**Work function among films that contain silicon**

In this part we want to find which of 9 films that contain silicon has a work function of 3.753 eV, within 0.040 eV. The work function is calculated for one candidate at a time with r2SCAN in VASP 6.6.1.

From earlier calculations we already know the mean nearest-neighbour distance for every candidate. These values are shown here:

```
candidate	crystal structure	film	mean nearest-neighbour distance (Å)
Ni2Si(111)	antifluorite	9.1 Å	2.250
CoPtSiGe(010)	Pmc2_1	12.1 Å	2.301
ZrTiSi2Ge2(100)	C2	4.4 Å	2.500
TiSi(100)	Cmmm	3.6 Å	2.665
TaWSi(010)	Ima2	9.0 Å	2.542
Ni2PtSi4(11-20)	R-3m	5.5 Å	2.281
NiPtSi2(100)	Pmn2_1	3.5 Å	2.223
SiGe2C(11-20)	P3m1	5.3 Å	2.052
OsSi(001)	P2_13	4.8 Å	2.429
```

For films that contain silicon, a larger mean nearest-neighbour distance usually goes along with a smaller work function, based on earlier results. This helped us choose the next candidate.

The first candidate is OsSi(001), and its work function comes out as 5.045 eV. This is higher than we want, so we went to TiSi(100), whose mean nearest-neighbour distance of 2.665 Å is larger. We get 3.763 eV. This matches 3.753 eV within the tolerance, so the search is over.